Among 8 crystals of three elements, a crystal is sought whose elastic constant C13 is 79 GPa ± 3 GPa. Candidates are calculated one by one with PET-MAD-S 1.6 in UPET 0.3.1. Known mean nearest-neighbour distance of the candidates (earlier calculations):

<table>
<tr><th>candidate</th><th>mean nearest-neighbour distance (Å)</th></tr>
<tr><td>MgCu4S5 (I-4)</td><td>2.257</td></tr>
<tr><td>MgCuSb (P6_3/mmc)</td><td>2.715</td></tr>
<tr><td>VGe2Sb (R3m)</td><td>2.575</td></tr>
<tr><td>BeHgS2 (P4/mmm)</td><td>2.571</td></tr>
<tr><td>Si4GeSn (P3m1)</td><td>2.415</td></tr>
<tr><td>ZrSiN2 (P4/mmm)</td><td>2.233</td></tr>
<tr><td>Sc2VN3 (P-3m1)</td><td>2.151</td></tr>
<tr><td>AlIn5As6 (P-4m2)</td><td>2.599</td></tr>
</table>

In earlier results for crystals of three elements, the elastic constant C13 mostly falls as the mean nearest-neighbour distance rises: a larger mean nearest-neighbour distance goes with a lower elastic constant C13. The candidates are chosen accordingly.

AlIn5As6 is calculated first. Its elastic constant C13 is 47 GPa.

Too low. Next: Si4GeSn, with a smaller mean nearest-neighbour distance (2.415 Å). Result: 38 GPa.

Deviation: the result for Si4GeSn lies further from the target, although its mean nearest-neighbour distance suggested otherwise. The mean nearest-neighbour distance is not decisive by itself. The search is continued. Since the value lies below the target, ZrSiN2 is chosen for its smaller mean nearest-neighbour distance of 2.233 Å. It yields 109 GPa.

A linear estimate gives about 2.310 Å for the mean nearest-neighbour distance required. Among the candidates not yet calculated, MgCu4S5 is closest at 2.257 Å. Its result is 77 GPa.

This crystal is the one sought, and the search ends after four runs.